Which of 14 films that contain lutetium has a surface energy of 1.21 J/m², within 0.03 J/m²? To find out, the surface energy was calculated for one candidate after another with MACE-MPA-0 in MACE. The table below lists the mean nearest-neighbour distance of each candidate, taken from earlier calculations.

| candidate | crystal structure | film | mean nearest-neighbour distance (Å) |
|---|---|---|---|
| LuScO3(001) | C2/m | 5.9 Å | 2.09 |
| LuGaO3(001) | C2/m | 11.9 Å | 1.91 |
| LuPtBi(110) | half-Heusler | 11.8 Å | 2.81 |
| LuAlO3(11-20) | R3c | 5.2 Å | 1.92 |
| Lu2O3(10-11) | P-3m1 | 10.9 Å | 2.10 |
| LuBi(001) | rock salt | 12.5 Å | 3.06 |
| LaLuO3(001) | Pnma | 11.6 Å | 2.21 |
| LuGa3(111) | Cu3Au type | 9.8 Å | 2.88 |
| Lu2Si3N4O3(100) | P-42_1m | 11.4 Å | 1.75 |
| LuCoCuP2(100) | I-4m2 | 3.8 Å | 2.30 |
| Lu2Al2SiGe(100) | Imm2 | 7.9 Å | 2.60 |
| LuN(001) | rock salt | 11.7 Å | 2.31 |
| La3LuO6(11-20) | P3m1 | 7.7 Å | 2.25 |
| NaLuO2(001) | I4_1/amd | 7.5 Å | 2.21 |

Among films that contain lutetium, previous results show that the surface energy is mostly lower where the mean nearest-neighbour distance is larger, so the choice was guided by the mean nearest-neighbour distance.

The search started with LuGaO3(001), giving a surface energy of 1.50 J/m².

The value is above the target, so the next candidate has a larger mean nearest-neighbour distance. This is LaLuO3(001) (2.21 Å), which gives 1.19 J/m².

Since this is within the tolerance, the search ended here with the crystal that was being looked for, having needed two runs.